Tuning the mean nearest-neighbour distance of GaN (wurtzite) by biaxial strain in the (0001) plane

Using VASP 6.6.1 with PBEsol, I looked for the biaxial strain in the (0001) plane at which the mean nearest-neighbour distance of GaN (wurtzite) came to 1.9337 Å, allowing a deviation of 0.0010 Å. I was limited to runs at -1, -0.5, 0, +0.5 and +1 %, so no intermediate settings were tried.

At 0 %, the first result was 1.9450 Å. The result so far was too high, and stretching a crystal usually moves its atoms apart. That pointed to -1 % as the next setting, which gave 1.9332 Å.

With that run inside the tolerance, the search was complete after two runs. For exactly 1.9337 Å, interpolating between the runs gave a setting of about -0.958 %.